The question is which of 9 crystals that contain cobalt reaches a density of 9.0 g/cm³ to within 0.2 g/cm³. Candidates are calculated one after another with LDA in VASP 6.6.1.

Known mean atomic mass of the candidates:

| candidate | mean atomic mass (u) |
|---|---|
| CrCo2Ge (Heusler) | 60.6 |
| Fe5Co3Pt2 (P4/mmm) | 84.6 |
| TiAlCo2 (P4/mmm) | 48.2 |
| FeCoRhSi (F-43m) | 61.4 |
| TiFeCoRe (P4mm) | 87.2 |
| CoNi2O3 (Immm) | 37.4 |
| CoSiC (half-Heusler) | 33.0 |
| NbAl5Co4 (P4/mmm) | 46.4 |
| Ti3Co3Si2Ge (P-62m) | 49.9 |

Earlier work on crystals that contain cobalt shows that a higher mean atomic mass is mostly found together with a higher density, and this is used to direct the search.

TiAlCo2 is calculated first, giving a density of 6.9 g/cm³.

Since the value lies below the target, CrCo2Ge is chosen for its higher mean atomic mass of 60.6 u. Its result is 9.1 g/cm³.

The result matches the target of 9.0 g/cm³, so this crystal is the one looked for, found after two runs.